The question is which of 9 elemental crystals has an elastic constant C13 of 15 GPa, within 2 GPa. The elastic constant C13 is calculated with PET-OMat-S in UPET, one candidate at a time.

Earlier calculations give the volume per atom for every candidate. The table lists them.

| candidate | volume per atom (Å³) |
|---|---|
| Ca (I4/mmm) | 42.063 |
| Ga (I4/mmm) | 18.855 |
| Y (hcp) | 32.854 |
| Zr (P6/mmm) | 23.168 |
| Hf (hcp) | 22.408 |
| Mg (I4/mmm) | 22.707 |
| Al (P6_3/mmc) | 16.445 |
| Au (P6_3/mmc) | 17.960 |
| Hf (P6/mmm) | 22.257 |

Earlier results for elemental crystals show a trend. Those with a larger volume per atom mostly have a lower elastic constant C13. This guides the choice of candidates.

First, Hf (P6/mmm) is tried. Its elastic constant C13 is 38 GPa. The value lies above the target. So the next candidate should have a larger volume per atom. Y is chosen, at 32.854 Å³. Its result is 23 GPa. The last result is too high. A crystal with a larger volume per atom is next. This is Ca, with a volume per atom of 42.063 Å³. It gives 15 GPa. The tolerance is met. This crystal is the result of the search.